# Finding a chosen band gap among crystals of space group R3m

Goal: among 13 crystals of space group R3m, find one with a band gap of 1.145 eV (tolerance 0.100 eV). Each candidate is calculated separately in VASP 6.6.1 at the SCAN level. Geometries come from an earlier relaxation with PBEsol. For each candidate the table gives the mean atomic mass, which is known beforehand.

| candidate | mean atomic mass (u) |
|---|---|
| MgAl2O4 | 20.3 |
| AuBiTeSe | 153.1 |
| AlIn4Sb2P3 | 82.3 |
| B2PN | 16.7 |
| SbAs | 98.3 |
| LuScO3 | 53.6 |
| In2PN | 68.7 |
| SnPbTeS | 121.4 |
| Ga2PN | 46.1 |
| Al2PN | 24.7 |
| Zr2Si3C5 | 32.7 |
| KVS2 | 38.5 |
| Zn3AlInO6 | 39.4 |

Among crystals of space group R3m, a higher mean atomic mass mostly goes with a smaller band gap, according to earlier results. The choice follows this. Beginning with MgAl2O4 gives 5.354 eV. Since the value is too high, a crystal with a higher mean atomic mass is chosen next. This is SnPbTeS, with 121.4 u, and it gives 0.207 eV. On a linear estimate, the required mean atomic mass is about 103.0 u. The nearest remaining crystal, SbAs with 98.3 u, gives 0.000 eV. For SbAs the value went the wrong way. The mean atomic mass alone does not decide the outcome. To bring the value up, In2PN is chosen (mean atomic mass 68.7 u, lower). Result: 0.000 eV. The result lies below the target. The next candidate therefore has a lower mean atomic mass: Zn3AlInO6, at 39.4 u, which gives 0.647 eV. The result is below target. Next comes Zr2Si3C5, whose mean atomic mass is lower at 32.7 u, and it gives 1.210 eV. This crystal fits the target, and the search ends after six runs.